Finding a match in density among crystals of space group P6_3/mmc

Among 9 crystals of space group P6_3/mmc, I looked for one with a density of 14.391 g/cm³, give or take 0.400 g/cm³. Each candidate was calculated separately with r2SCAN in the unnamed code. Here are the candidates with their known mean atomic mass:

| candidate | mean atomic mass (u) |
|---|---|
| LiGaAs | 51 |
| Zn3Pt2 | 117 |
| CuScO2 | 35 |
| VIr3 | 157 |
| Ru3W | 122 |
| MgSn3 | 95 |
| TaMo2N3 | 69 |
| Mn3Ir | 89 |
| LiAlGa | 35 |

Looking at earlier results for crystals of space group P6_3/mmc, those with a higher mean atomic mass tend to have a higher density. I used that to pick candidates. Starting with TaMo2N3, the calculated density is 11.213 g/cm³. Too low means going to a higher mean atomic mass. For MgSn3 (mean atomic mass 95 u) the result is 6.211 g/cm³. MgSn3 went in the opposite direction to what the mean atomic mass suggested, so the mean atomic mass is only a rough guide. Since the result is below the target, I picked a crystal with a higher mean atomic mass, Ru3W with 122 u, and got 14.395 g/cm³. This one meets the target of 14.391 g/cm³, so the search ends here after three runs.